# Adjusting biaxial strain in the (100) plane to reach a target volume per atom in Ga2O3 (C2/m)

The task is to find the biaxial strain in the (100) plane that brings the volume per atom of Ga2O3 (C2/m) to 11.267 Å³ within 0.010 Å³. To this end, calculations were performed with PET-OMat-S in UPET. The runs are restricted to 0, +1, +2 and +3 %, and no other settings are available.

The initial run was made at +1 % and produced 11.092 Å³. It is established that stretching a crystal usually gives it more volume. Given that the value so far is too low, the next setting to examine is +3 %, and its result is 11.271 Å³. This value agrees with the target of 11.267 Å³ within the tolerance, and the search ends here.